What number of layers brings the minimum direct gap of GaInSeS (R3m) to 1.242 eV? We accept anything within 0.080 eV and find it with HSE06@PBE calculations in GPAW 26.7.0. One thing to keep in mind is that the structures were relaxed with PBE+D3(BJ) before these calculations were done. Keep in mind that runs are possible only at 1, 2, 3 and 4 layers, and at no other setting.

First we try 1 layer. The result is 2.794 eV. Starting at the edge of the available settings gave a value above what we want. Nothing lies past that edge, so the search can only continue inward, with 3 layers. That run gives 1.563 eV. That step went the right way but not far enough, so we go on to 4 layers. It gives 1.200 eV. This is close enough to 1.242 eV, and we can stop after three runs.

To keep track, this is the full list of runs, in the order they were done.

| layers | minimum direct gap (eV) |
|---|---|
| 1 | 2.794 |
| 3 | 1.563 |
| 4 | 1.200 |